Our target is a volume per atom of 10.17 Å³ for HfGeO4 (I4_1/a), with a tolerance of 0.02 Å³. The setting we vary is the biaxial strain in the (001) plane, and each run uses AM05 in SIESTA 5.4.2. The workflow can run calculations only at -1.2, 0, +1.2 and +2.4 %.

The search begins with a run at 0 %, which gives 10.32 Å³.

The current value is too high. Since stretching a crystal usually gives it more volume, the next setting has to lie on the side that corrects this, which is −1.2 %. It gives 10.18 Å³. With 10.18 Å³ at −1.2 %, the target is met, after two runs.